For LiZnP (half-Heusler), the share of P replaced by As is to be found at which the density comes to 4.01 g/cm³ ± 0.05 g/cm³. Each setting is calculated with PBEsol in GPAW. The possible settings for a run are limited to 0, 25, 50, 75 and 100 %, so the answer has to be found among these values.

A first calculation at 100 % returns 4.79 g/cm³. The value obtained at the extreme setting used first is too high. This leaves only the settings on one side to be examined, beginning with 50 %, for which the calculation gives 4.30 g/cm³. A linear estimate from the last two points puts the target near 20 %, so the run is made at 25 %, the closest setting available, and gives 4.02 g/cm³. That is within the tolerance, and no further run is needed.